# Candidate search for a given electron affinity among films with (11-20) faces

Search among 11 films with (11-20) faces for an electron affinity of 2.1 eV, within 0.1 eV. Method: LDA in SIESTA 5.4.2, one candidate per run.

Previously calculated band gaps of the candidates are as follows.

| candidate | crystal structure | film | band gap (eV) |
|---|---|---|---|
| Zn2SeS(11-20) | P3m1 | 7.8 Å | 2.6 |
| NaSnP(11-20) | P6_3mc | 3.8 Å | 0.7 |
| GaAlN2(11-20) | P3m1 | 6.2 Å | 2.4 |
| VGe2Sb(11-20) | R3m | 3.6 Å | 0.3 |
| Ge2PbTe3(11-20) | – | 13 Å, Pb at the surface | 0.5 |
| InSb(11-20) | wurtzite | 6.9 Å | 0.7 |
| AlP(11-20) | wurtzite | 5.8 Å | 1.2 |
| CaZn2Sb2(11-20) | P-3m1 | 6.6 Å | 0.4 |
| BeGeAs2(11-20) | R3m | 7.6 Å | 0.2 |
| Li2S(11-20) | P6_3/mmc | 5.8 Å | 3.0 |
| In2SbP(11-20) | P3m1 | 4.3 Å | 1.6 |

For films with (11-20) faces, earlier results indicate that electron affinities mostly fall as band gaps rise. Candidates are chosen accordingly.

1. First candidate: Ge2PbTe3(11-20). Its electron affinity is 3.9 eV.
2. Above target. Li2S(11-20), whose band gap is larger at 3.0 eV, gives 2.1 eV.

This crystal matches the target of 2.1 eV. The search ends after two runs.